This example shows how to search for the biaxial strain in the (0001) plane that brings the Poisson's ratio of ZnSiN2 (R3m) to 0.3089, within 0.0020. Each run is a PBEsol calculation in Quantum ESPRESSO 7.5. We are limited to a fixed set of settings here, namely -4.5, -3, -1.5 and 0 %, so no other values can be chosen.

At 0 %, the first run comes out at 0.2866. As the first run was made at an end of the range and fell short, there is just one direction left to explore. Trying −1.5 % gives 0.2974. Fitting a straight line to the last two runs puts the target at about −3.1 %. Running at the nearest available setting, −3 %, we obtain 0.3079. That falls within the tolerance, and the search is complete.